We search 8 crystals that contain sulfur for a maximum zone-centre phonon frequency without LO shift of 347.98 cm⁻¹. The tolerance is 8.00 cm⁻¹. Candidates are calculated one after the other with r2SCAN+rVV10 in VASP 6.6.1. The volume per atom of the candidates, from earlier calculations, is listed below.

| candidate | volume per atom (Å³) |
|---|---|
| TiS2 (P6_3/mmc) | 19.58 |
| MoSeS (R3m) | 19.24 |
| HfSnS4 (P-3m1) | 22.64 |
| MoSnS4 (P-6m2) | 20.17 |
| Y2Te2S (R-3m) | 30.51 |
| WMoS4 (P-6m2) | 18.11 |
| In2SeS (P-6m2) | 27.92 |
| Al4Se3S (P3m1) | 24.18 |

Among crystals that contain sulfur, those with a larger volume per atom mostly have a lower maximum zone-centre phonon frequency without LO shift, according to earlier results. The search uses this trend.

The search begins with Al4Se3S, which gives 474.45 cm⁻¹. This is too high, so a crystal with a larger volume per atom is next: Y2Te2S, with 30.51 Å³. It gives 240.99 cm⁻¹. The last two results suggest, by a linear estimate, a volume per atom of about 27.61 Å³. In2SeS is closest among those left, at 27.92 Å³. It yields 281.16 cm⁻¹. We report a negative result. Based on the data and the selection rule, the sought crystal should have a volume per atom from 24.18 Å³ to 27.92 Å³. The remaining candidates all lie outside this interval. In2SeS came closest, with 281.16 cm⁻¹.